## Target minimum direct gap in crystals of space group Pmmm that contain oxygen: candidate search

Among 11 crystals of space group Pmmm that contain oxygen, one with a minimum direct gap of 2.291 eV ± 0.100 eV is sought. Each candidate is calculated in turn, using PBEsol in VASP. Mean nearest-neighbour distance from earlier calculations, by candidate:

\begin{tabular}{lr}
\hline
candidate & mean nearest-neighbour distance (Å) \\
\hline
TiSi2SnO8 & 1.85 \\
Hf2SiGeO8 & 1.92 \\
SiSn3O8 & 1.95 \\
ZrTi3O8 & 1.97 \\
ZrHfSiSnO8 & 1.96 \\
KNaTaNbO6 & 2.15 \\
HfTiO4 & 2.00 \\
Ca3MgO4 & 2.28 \\
SiGe2PbO8 & 1.89 \\
ZrHfO4 & 2.08 \\
Ti3GeO8 & 1.93 \\
\hline
\end{tabular}

Among crystals of space group Pmmm that contain oxygen, a larger mean nearest-neighbour distance mostly goes with a larger minimum direct gap, according to earlier results. The search uses this. Candidate 1, SiSn3O8: minimum direct gap 1.067 eV. The value is too low. KNaTaNbO6, with a larger mean nearest-neighbour distance of 2.15 Å, comes next and gives 1.855 eV. Linear estimate: target at mean nearest-neighbour distance ≈ 2.26 Å. The closest remaining candidate, Ca3MgO4 at 2.28 Å, gives 3.891 eV. No remaining candidate has a mean nearest-neighbour distance between 2.15 Å and 2.28 Å, the range implied by the results so far and by the search rule. The search therefore ends without a match. Closest value: 1.855 eV, for KNaTaNbO6.